Which of the 9 films with (010) faces reaches an electron affinity of 1.664 eV, within 0.080 eV? The candidates are calculated in turn with PBEsol, using VASP.

For each candidate, the band gap has already been calculated. These values are collected in the following table.

```
candidate       crystal structure    film  band gap (eV)
AlGaInP3(010)                Imm2   7.9 Å            1.1
TaVO5(010)                 P2_1/m   7.4 Å            1.7
CaAl2O4(010)               P2_1/m   5.7 Å            3.8
ZrTiS4(010)                P2_1/m   3.7 Å            1.4
Si2CSO(010)                    Cc   6.2 Å            3.6
GaInAs2(010)                   Cm   4.1 Å            1.5
Ga5InP6(010)                   Cm  11.7 Å            1.0
CdBiBrO2(010)              P2_1/m   6.3 Å            2.9
HfZn2SnO6(010)             P2_1/c   5.4 Å            1.7
```

In earlier results for films with (010) faces, the band gap and the electron affinity mostly move in opposite directions: a larger band gap goes with a smaller electron affinity. This is used to select the next candidate.

The search opens with Si2CSO(010). Its electron affinity is 2.875 eV.

This is too high, so a crystal with a larger band gap is chosen next: CaAl2O4(010), with a band gap of 3.8 eV. It gives 1.632 eV.

This crystal is therefore the one that was sought, and the search ends here.